Which of these 10 crystals of space group P4/mmm reaches a minimum optical phonon frequency of 175.88 cm⁻¹ (within 4.00 cm⁻¹)? We check one candidate after another with PBEsol calculations in VASP. From previous calculations, we already know the bulk modulus of every candidate. They are listed below.

| candidate | bulk modulus (GPa) |
|---|---|
| TaMo2 | 259 |
| Cs3I2Br | 14 |
| TiMo3 | 231 |
| InNi2Cu | 164 |
| Co2IrSi3 | 252 |
| NiW | 285 |
| LuBi2BrO4 | 77 |
| GaPt5P | 247 |
| TaNb2Mo3 | 240 |
| FePt2Mo | 261 |

In earlier results for crystals of space group P4/mmm, the crystals with a higher minimum optical phonon frequency were mostly the ones with a higher bulk modulus, so we use the bulk modulus to guide the search.

We start with FePt2Mo, which gives 92.85 cm⁻¹. That is too low. The next candidate, NiW, has a higher bulk modulus (285 GPa) and gives 174.53 cm⁻¹. This is close enough to the target of 175.88 cm⁻¹, so the search ends with this crystal after two runs.